## Finding a crystal with a chosen band gap among crystals of space group P-1

Which of these 9 crystals of space group P-1 has a band gap of 2.71 eV, within 0.10 eV? I calculate the band gap one candidate at a time, with GLLB-SC in GPAW. The structures were relaxed beforehand with PBE+D3(BJ). The mean atomic mass is known in advance for all candidates:

| candidate | mean atomic mass (u) |
|---|---|
| VAsO5 | 29 |
| NbSe2Br2 | 82 |
| ZrBr2Cl2 | 64 |
| P2S3 | 32 |
| TeI | 127 |
| Re3Te2Se2Br | 131 |
| MoTe4Br | 114 |
| ReSeS | 99 |
| CaZn2CdBr8 | 77 |

For crystals of space group P-1, I know from earlier results that the band gap is mostly smaller when the mean atomic mass is higher. I pick candidates accordingly.

I begin with Re3Te2Se2Br and get a band gap of 0.90 eV.

Too low a result was obtained, and the next candidate, NbSe2Br2, was picked for its lower mean atomic mass of 82 u. Its result is 1.62 eV.

Below target. The next choice is ZrBr2Cl2, with a lower mean atomic mass of 64 u, giving 4.90 eV.

A linear estimate gives a mean atomic mass of about 76 u. Among the remaining candidates, CaZn2CdBr8 is closest with 77 u. It gives 4.84 eV.

The search did not find the crystal. I expect its mean atomic mass to be between 77 u and 82 u, given the results so far and the rule that guided the search. No untried candidate lies in that window. The nearest was NbSe2Br2, at 1.62 eV.